### Minimum direct gap of MgO (rock salt) as a function of biaxial strain in the (110) plane

For MgO (rock salt), the biaxial strain in the (110) plane is sought that gives a minimum direct gap of 8.32 eV, with a tolerance of 0.01 eV. All runs use GLLB-SC in GPAW. No relaxation was performed at this stage. The structures had already been relaxed with PBEsol. No setting other than -0.8, 0, +0.8 and +1.6 % can be used in the runs.

At 0 % the first result is 8.28 eV. With the result below the target and only one point available, a probe at −0.8 % follows and yields 8.35 eV. The search ends without a match. Settings −0.8 % and 0 % are adjacent, and their results bracket the target of 8.32 eV, yet both fall outside the tolerance. The closest is −0.8 %, giving 8.35 eV. Linear interpolation between them places the target at about −0.46 %.